Setting the volume per atom of SrO (rock salt) by means of the biaxial strain in the (001) plane

To find the biaxial strain in the (001) plane that gives SrO (rock salt) a volume per atom of 16.70 Å³ within 0.04 Å³, I ran a series of PBEsol calculations with SIESTA. Only a fixed set of settings could be run, namely -1.6, -0.8, 0, +0.8 and +1.6 %.

A first run at 0 % resulted in 16.89 Å³. The last result was too high, and because stretching a crystal usually gives it more volume, the following run used -0.8 %. It returned 16.68 Å³. This is within the tolerance, so the search ended there after two runs. Between the runs, the value of 16.70 Å³ would be met exactly at roughly -0.724 %.